The search covers 10 crystals of four elements and looks for an effective hole mass of 1.079 mₑ ± 0.030 mₑ. Each candidate gets its own AM05 calculation in SIESTA 5.4.2. All structures were relaxed with PBE before these calculations. Each candidate already has a calculated band gap. The values are these:

```
candidate           band gap (eV)
NbInGe2O6 (Amm2)             2.19
GaHgTeSe (C2)                1.12
MgCdSn2O6 (R3)               1.48
MgZn4CdO6 (P3m1)             0.47
Ba2NbInO6 (Amm2)             1.90
BeCd2HgTe4 (Pm)              0.67
B3SbAsP (P3m1)               0.55
Ba2TiSnO6 (P4/mmm)           1.52
NbSbH2O6 (R-3)               1.93
La2LuYO6 (P3m1)              4.00
```

Earlier results on crystals of four elements guide the selection. Where the band gap is larger, the effective hole mass is mostly larger as well. For NbInGe2O6, the first candidate, the calculation gives 0.985 mₑ. That is too low, so the next candidate has a larger band gap: La2LuYO6, at 4.00 eV. It gives 1.095 mₑ. That is within the tolerance, so this crystal is the one sought. The search stops here.